Using Quantum ESPRESSO with PBE+D3(BJ), we calculate the refractive index of 12 crystals of two elements one at a time until one comes within 0.020 of 2.663. Each candidate's minimum direct gap has been calculated before, and the values are gathered here.

```
candidate  structure  minimum direct gap (eV)
CdCl2          P-4m2                    2.943
BeCl2           Ibam                    6.767
NaCl       rock salt                    5.219
CaI2          P6_3mc                    4.135
AlCl3           C2/m                    5.198
CdF2        fluorite                    3.454
ZnCl2           R-3m                    4.305
CdCl2           R-3m                    3.669
BaI2       CdI2 type                    3.916
SiS2       CdI2 type                    1.972
CdBr2           R-3m                    2.937
CdCl2      CdI2 type                    3.605
```

For crystals of two elements, a larger minimum direct gap has mostly gone along with a lower refractive index in earlier results. That trend guides which candidate to try.

1. The search opens with AlCl3, and its refractive index is 1.763.
2. That is too low, so we turn to a crystal with a smaller minimum direct gap: SiS2, whose minimum direct gap is 1.972 eV. It gives 2.667.

It therefore matches the target of 2.663, and the search is complete.